The aim is to find the pressure at which the refractive index of S (P3_221) reaches 2.75 within 0.04. Each run uses PBE+D3(BJ) in VASP. Only the settings 0, 1.5, 3 and 4.5 GPa are available for calculation.

Starting at 0 GPa, the result is 2.44. A value that is too low at the end of the range leaves only one direction open. This was the case for the first run. The next run used 3 GPa. The calculation gave 2.96. A straight line through the last two runs reaches the target at about 1.8 GPa. The nearest available setting is 1.5 GPa, which gives 2.73. The deviation from 2.75 is within the tolerance. In total, the search took three runs.